### InBAsP (P3m1): setting the volume per atom with the biaxial strain in the (10-10) plane

The question here is at which biaxial strain in the (10-10) plane the volume per atom of InBAsP (P3m1) reaches 19.166 Å³, within 0.040 Å³. We answer it with PET-OMAD-S calculations in UPET. The available settings are limited to -1.6, -0.8, 0, +0.8 and +1.6 %.

At 0 %, the first calculation yields 19.061 Å³. Our current value is too low, and stretching a crystal usually gives it more volume. The search therefore moves to +1.6 %, which gives 19.457 Å³. Drawing a straight line through the last two results, we expect the target near +0.42 %. We take the closest available setting, +0.8 %, and get 19.252 Å³. Here the search finds no suitable setting. Neighbours 0 % and +0.8 % give results on either side of 19.166 Å³, and both are outside the tolerance. The best we can do is +0.8 %, at 19.252 Å³. Interpolating in a straight line between the two results, the target would be reached at about +0.44 %.